**Search over share of Si replaced by Sn for the volume per atom of Si5GeN8 (Pm)**

Goal: find the share of Si replaced by Sn at which Si5GeN8 (Pm) has a volume per atom of 14.1 Å³, within 0.2 Å³. We use PBEsol calculations in the unnamed plane-wave code. Values are available at 0, 40, 60, 80 and 100 %. Other settings have no entries.

The first run, at 40 %, gives 12.6 Å³. This is below the target, and the direction is not yet known. The next run is at 80 % and gives 14.7 Å³. A straight line through the last two runs reaches the target at about 69 %. The nearest available setting is 60 %. It gives 13.7 Å³. The results for 60 % and 80 % lie on either side of 14.1 Å³. No setting lies between them. Neither result is within the tolerance. The best one is 60 %, which gives 13.7 Å³. A straight line gives about 68 % for the target.